This part looks for the pressure that gives In2BrN (R3m) an effective hole mass of 0.939 mₑ, within 0.030 mₑ. All runs use PBEsol in SIESTA. The settings we can compute are limited to 0, 1, 2 and 4 GPa.

The starting point is 0 GPa, with a result of 1.193 mₑ.

A first run at the outermost setting gave a value that was too high. The only way to go from there is toward the other end, so we tried 1 GPa next and got 0.957 mₑ. With that, the result is within the tolerance and the search is done.